Finding the pressure that gives Be2C (antifluorite) the wanted lattice parameter a

For Be2C (antifluorite), we search for the pressure that gives a lattice parameter a of 4.290 Å within 0.006 Å, calculating each setting with RPBE in GPAW. Keep in mind that calculations are available only at 0, 5, 10, 15 and 20 GPa, so the answer has to be one of these settings.

The first run, at 0 GPa, gives 4.376 Å.

So far the result is too high. Recall that pressure usually shortens the lattice parameters. Following that, we try 5 GPa next and obtain 4.340 Å.

Drawing a straight line through the last two results, we expect the target at about 11.9 GPa. The nearest setting we can use is 10 GPa, and it gives 4.308 Å.

Fitting a straight line to the last two results suggests 12.8 GPa. Rounding to the nearest available setting, we run 15 GPa and get 4.278 Å.

Neither 10 GPa nor 15 GPa gives a result within the tolerance, although the target of 4.290 Å lies between them and they are adjacent settings. The closest result is the one for 15 GPa, namely 4.278 Å. A straight-line estimate between the two places the target at about 13.0 GPa.